Target: mean nearest-neighbour distance of 2.115 Å ± 0.030 Å among 8 crystals that contain strontium. Candidates are calculated one by one with PBE in VASP 6.6.1. Already available for all candidates is the mean atomic mass:

```
candidate,mean atomic mass (u)
SrLaGaO4 (I4mm),51.5
Sr2TiPbO6 (I4/m),52.6
Cs5Sr2Bi3 (I4/mmm),146.7
NaSr2CBr (P4mm),58.0
SrMgTeO (Cmcm),63.9
SrO2 (I4/mmm),39.9
Sr2NbSbO6 (P4/mmm),48.6
SrAg4Sb2 (R-3m),108.9
```

For crystals that contain strontium, earlier results link mean atomic mass and mean nearest-neighbour distance: where the mean atomic mass is higher, the mean nearest-neighbour distance is mostly larger as well. This sets the order of the search.

Starting with Cs5Sr2Bi3: 3.832 Å. Too high, so a crystal with a lower mean atomic mass is next: SrO2 (mean atomic mass 39.9 u). It gives 1.886 Å. From the last two results on a straight line, the target lies at about 52.5 u in mean atomic mass. The run on Sr2TiPbO6 (52.6 u) gives 2.125 Å. That is within the tolerance around the target of 2.115 Å, so this crystal is the answer. The search took three runs.